**Volume per atom across crystals that contain gallium: looking for a match**

I want to find which of 13 crystals that contain gallium has a volume per atom of 24.356 Å³, within 0.700 Å³. I calculate the volume per atom for one candidate at a time with r2SCAN+D3(BJ) in the unnamed plane-wave code. I list the known mean atomic mass of every candidate here:

\begin{tabular}{lrr}
\hline
candidate & structure & mean atomic mass (u) \\
\hline
Sc4GaN5 & R-3m & 32.0 \\
GaB5PN5 & P3m1 & 18.7 \\
AlGa2In3P6 & P31m & 58.1 \\
Ga2CdPb2 & Cmmm & 133.3 \\
ScGa2N3 & Cm & 37.7 \\
Ga2SiGeO7 & Cm & 32.0 \\
GaPSe2S2 & C2 & 53.8 \\
Ga4Te3Se & P-3m1 & 92.6 \\
GaS & C2/m & 50.9 \\
AlGa3Te10 & P1 & 108.0 \\
AgGaS2 & I-42d & 60.4 \\
LuGaO3 & Imm2 & 58.5 \\
GaAgSe2 & I-42d & 83.9 \\
\hline
\end{tabular}

Among crystals that contain gallium, a higher mean atomic mass has mostly gone with a larger volume per atom in earlier results, so I let that guide the choice.

1. Starting with AlGa3Te10, I get a volume per atom of 32.175 Å³.
2. Too high. I moved to GaAgSe2, whose mean atomic mass is lower (83.9 u), and got 24.445 Å³.

Good enough: this crystal meets the target, and it took two runs.